**Search over biaxial strain in the (010) plane for a chosen volume per atom of Sc3In5N8 (Cmm2)**

Which biaxial strain in the (010) plane gives Sc3In5N8 (Cmm2) a volume per atom of 15.18 Å³, within 0.03 Å³? Each run is a PBEsol calculation in VASP. Runs are limited to -1.5, -0.75, 0, +0.75 and +1.5 %.

At +0.75 % the calculation gives 15.13 Å³.

Current value: too low. It is known that stretching a crystal usually gives it more volume. This points to +1.5 % as the next setting, and it gives 15.26 Å³. The search ends without a match. +0.75 % and +1.5 % are neighbours among the available settings, and their results bracket 15.18 Å³ without either falling within the tolerance. Closest is +0.75 %, with 15.13 Å³. Linear interpolation puts the target at about +1.04 %.